Problem: which of 11 crystals of two elements has a minimum direct gap of 0.99 eV within 0.10 eV? The minimum direct gap is calculated one candidate at a time with PBE in GPAW. Before the calculations reported here, each structure was relaxed using LDA.

Values of mean atomic mass, already known for all candidates, are as follows.

| candidate | mean atomic mass (u) |
|---|---|
| WO3 (P-42_1m) | 58 |
| TiO2 (I4_1/amd) | 27 |
| FeSe2 (Pnnm) | 71 |
| MgO (rock salt) | 20 |
| Li2O (Pn-3m) | 10 |
| Bi2S3 (R-3) | 103 |
| SiC (P3m1) | 20 |
| PbS (rock salt) | 120 |
| HfO2 (Pca2_1) | 70 |
| SnO2 (rutile) | 50 |
| Ga2O3 (C2/m) | 37 |

Earlier results for crystals of two elements show that those with a higher mean atomic mass mostly have a smaller minimum direct gap. This guides the choice of the next candidate.

1. Run 1: SnO2, 1.34 eV.
2. Since the value lies above the target, WO3 is chosen for its higher mean atomic mass of 58 u. It yields 1.10 eV.
3. A straight line through the last two results puts the target at a mean atomic mass of about 62 u. Of the crystals left, HfO2 comes nearest, with 70 u, and gives 4.71 eV.
4. The result for HfO2 runs counter to the expected trend and moves away from the target, which shows that more than the mean atomic mass is involved. Further candidates are calculated. Since the value lies above the target, PbS is chosen for its higher mean atomic mass of 120 u. It yields 0.22 eV.
5. A linear estimate gives about 111 u for the mean atomic mass required. Among the candidates not yet calculated, Bi2S3 is closest at 103 u. Its result is 0.97 eV.

With this result the crystal matches the target of 0.99 eV within the tolerance, and the search stops.